The aim was to find the strain along [11-20] under uniaxial stress at which the electronic permittivity of BaTiO3 (R3m) reached 5.94, within 0.01. This was answered with PBEsol calculations in the unnamed code. No runs were possible between or beyond the listed settings, which were 0, +0.75, +1.5 and +2.25 %.

A first run at +0.75 % gave 5.99. Too high so far. One run alone could not show the direction, and a second was made at +1.5 %, with 5.94. That met the target of 5.94 within the tolerance, so the search stopped.